# Mo2SeS3 (P2_1/m): biaxial strain in the (001) plane needed for a given band gap

Target: a band gap of 0.68 eV (within 0.01 eV) for Mo2SeS3 (P2_1/m). The biaxial strain in the (001) plane is varied and each setting is calculated with LDA in CP2K 2026.2. The answer is limited to the computed settings, which are -2.4, -1.2, 0, +1.2 and +2.4 %.

At 0 %, the starting point, the result is 0.64 eV. Below target, direction unknown: a run at +2.4 % gives 0.50 eV. By linear estimate from the last two runs, the target lies near -0.7 %. The run at -1.2 %, the closest setting available, gives 0.67 eV. This value is close enough to 0.68 eV, so no further runs are needed. Total: three runs.

The table below gives every run in the order it was made.

| strain (%) | band gap (eV) |
|---|---|
| 0 | 0.64 |
| 2.4 | 0.50 |
| -1.2 | 0.67 |